**A target maximum gap near the Fermi level among point defects in crystals that contain germanium**

The search covers 9 point defects in crystals that contain germanium and seeks a maximum gap near the Fermi level of 0.54 eV, within 0.10 eV. Each step is one r2SCAN+rVV10 calculation in the unnamed code.

The distance to the site's neighbours of each candidate is known from earlier calculations and listed below.

```
candidate    crystal structure                                              defect  mean distance to neighbours (Å)
GeSnBi4Te8                C2/m                          Br-doped, cell of 28 atoms                             3.10
Mg2GeO4                 spinel                          Cd-doped, cell of 56 atoms                             2.22
Si2Ge                     P3m1                          As-doped, cell of 54 atoms                             2.44
Ge2Sb4Te7Se                 Cm                          Sn-doped, cell of 28 atoms                             3.07
Ge4TeSeS2                   Pm                          Bi-doped, cell of 32 atoms                             2.79
GeSb2Te3S                  R3m                          Bi-doped, cell of 28 atoms                             2.99
Ga4GeO8                   C2/m                           S-doped, cell of 39 atoms                             2.29
La2MgGeO6                  R-3                          Bi-doped, cell of 70 atoms                             2.14
Ge2SnPbSe4                  Pm  6.25% Cl, +2.25% biaxial strain in the (001) plane                             3.00
```

Earlier results for point defects in crystals that contain germanium show that those with a larger distance to the site's neighbours mostly have a smaller maximum gap near the Fermi level. This guides the choice.

First candidate: Bi-doped GeSb2Te3S, with 0.31 eV. Since the value is too low, the next candidate has a smaller distance to the site's neighbours: Bi-doped Ge4TeSeS2, with 2.79 Å. Result: 0.35 eV. Too low, so next a crystal with a smaller distance to the site's neighbours: S-doped Ga4GeO8, at 2.29 Å. It gives 2.86 eV. Too high, so next a crystal with a larger distance to the site's neighbours: As-doped Si2Ge, at 2.44 Å. It gives 0.60 eV. With this result the target 0.54 eV is met, and this crystal is the answer.